I search 13 crystals of space group C2/m that contain nitrogen for a density of 9.093 g/cm³, allowing 0.300 g/cm³. One candidate at a time, I compute the density with r2SCAN in VASP 6.6.1. The table lists the mean atomic mass, which I already have for all candidates.

```
candidate,mean atomic mass (u)
Ta3NbN4,86.5
Hf3Ti2WN6,74.9
Zr2HfCrN4,58.6
Hf3Nb3C2N4,74.5
YScInN3,48.5
Zr2HfN3,67.2
Ga2PN,46.1
B2AsN,27.6
ScAl3Ga2N6,29.1
Zr5C2N3,52.2
HfTa2Nb4N7,72.1
Hf3N4,84.5
Hf2Ti3N5,57.1
```

In earlier results for crystals of space group C2/m that contain nitrogen, the density is mostly higher when the mean atomic mass is higher. This tells me which candidate to try.

1. I begin with Hf3Ti2WN6 and get a density of 11.650 g/cm³.
2. The value is too high, so the next candidate is Zr2HfCrN4, with a lower mean atomic mass of 58.6 u. It yields 8.679 g/cm³.
3. Since that falls short, I pick HfTa2Nb4N7, with the higher mean atomic mass of 72.1 u. Its result is 10.830 g/cm³.
4. The result is above the target. Next I try Zr2HfN3, whose mean atomic mass is lower (67.2 u), and obtain 9.385 g/cm³.

This crystal meets the requirement, and the search ends.